The aim is the strain along [001] under uniaxial stress giving SnSe (rock salt) a uniaxial stress of −0.92 GPa, within 0.20 GPa, found by PBE calculations in the unnamed plane-wave code. The runs are restricted to -1.5, -0.75, +0.75 and +1.5 %.

A first calculation at +1.5 % yields 1.64 GPa. It is known that more stretching needs more tensile stress. As the value obtained so far is too high, +0.75 % is chosen next and yields 0.86 GPa.

By a straight line through the two latest runs, the target lies at about −0.96 %, so −0.75 % is next, giving −0.95 GPa. The target of −0.92 GPa is thus met within the tolerance.